We search for the strain along [11-20] under uniaxial stress that brings the minimum direct gap of Al2O3 (R-3c) to 5.98 eV within 0.01 eV, using PBEsol in Quantum ESPRESSO 7.5. Runs are available at -0.8, 0, +0.8 and +1.6 % and at no other setting.

At +1.6 %, the first calculation yields 5.89 eV. The opening run at the edge of the range returns a value below the target. That leaves settings on one side only, and 0 % comes next, with a result of 6.07 eV. From the last two runs, a linear estimate puts the target at about +0.80 %. The run at +0.8 %, the nearest available setting, returns 5.98 eV. That meets the target of 5.98 eV within the tolerance, and the search stops after three runs.

The following table records all runs of this study in the sequence in which we perform them.

```
strain (%)	minimum direct gap (eV)
1.6	5.89
0	6.07
0.8	5.98
```